The aim is to find which of 12 crystals of three elements has a band gap of 0.894 eV, within 0.100 eV. The band gap is calculated for one candidate at a time with HSE06 in VASP. Values of formation energy from earlier calculations are available for all candidates and are given below.

| candidate | formation energy (eV/atom) |
|---|---|
| CaSnO3 (R-3) | -2.3407 |
| TaAgO3 (R-3c) | -2.1222 |
| Ca7MgC16 (Fmmm) | 0.0433 |
| AlAgS2 (I-42d) | -0.8931 |
| Na3AsSe4 (I-43m) | -0.8009 |
| CaWO4 (I4_1/a) | -2.6691 |
| Ba4SrO5 (I4/m) | -2.6355 |
| AgSbS (Pnma) | -0.1494 |
| TaNO (P2_1/c) | -2.0639 |
| MgZnS2 (P3m1) | -1.2342 |
| HgCN2 (R-3m) | 0.5245 |
| BaReF6 (R-3m) | -2.9728 |

Among crystals of three elements, earlier calculations indicate that those with a higher formation energy generally have a smaller band gap, and the selection was made on this basis. The search begins with Ba4SrO5, which gives 3.497 eV. The value exceeds the target. The next candidate therefore has a higher formation energy: AgSbS, at -0.1494 eV/atom, which gives 0.884 eV. Its value lies within the tolerance, and it is thus the crystal sought.